Tuning the volume per atom of Sr3Ru2SnO9 (P4/mmm) by biaxial strain in the (110) plane

The target is a volume per atom of 12.69 Å³ for Sr3Ru2SnO9 (P4/mmm), with a tolerance of 0.03 Å³. We vary the biaxial strain in the (110) plane and compute each setting with PBE in VASP. We restrict the calculations to the settings -2, -1, 0, +1 and +2 %, since the setup admits no others.

We start at -1 % and obtain 12.84 Å³. The current value is too high. Since stretching a crystal usually gives it more volume, the search moves to -2 %, which gives 12.68 Å³. The value falls within the tolerance. We stop the search.